We searched 8 crystals that contain aluminium for one with an effective electron mass of 0.323 mₑ, within 0.010 mₑ, calculating the effective electron mass of each candidate in turn with WC in Elk. Before these calculations, the structures were relaxed with PBEsol. For each candidate, the minimum direct gap was available from previous calculations. These values are listed here.

| candidate | structure | minimum direct gap (eV) |
|---|---|---|
| AlInAsP | Pmm2 | 1.0 |
| AlAs | zinc blende | 1.9 |
| ScAlGaN3 | P3m1 | 2.0 |
| AlIn3N4 | P-43m | 0.5 |
| ScAlInN3 | P3m1 | 2.2 |
| YAlN2 | R-3m | 2.0 |
| AlB3N4 | P-43m | 3.5 |
| Al3AsP2 | P3m1 | 2.4 |

Previous results for crystals that contain aluminium pointed to a larger effective electron mass in those with a larger minimum direct gap, and this served as the guide for the search.

The calculation for the first candidate, AlB3N4, gave 0.404 mₑ. Because the last result was too high, Al3AsP2, with a smaller minimum direct gap of 2.4 eV, was calculated next and gave 0.317 mₑ. That result matched 0.323 mₑ within the tolerance, so the search stopped after two runs.